# Finding the biaxial strain in the (0001) plane that gives GaIn3Te4 (P3m1) the wanted mean nearest-neighbour distance

Question for this entry: at which biaxial strain in the (0001) plane does the mean nearest-neighbour distance of GaIn3Te4 (P3m1) come to 2.755 Å (within 0.001 Å)? I answer it with PBE+D3(BJ) runs in VASP. Runs are possible at -1, 0, +1 and +2 % and at no other setting.

At 0 % the result is 2.761 Å.

The current value is too high, and stretching a crystal usually moves its atoms apart. That points me to -1 %, which came out at 2.754 Å.

This is within tolerance, so the search ends after two runs.

Exactly 2.755 Å would come at about -0.86 %, interpolating between runs.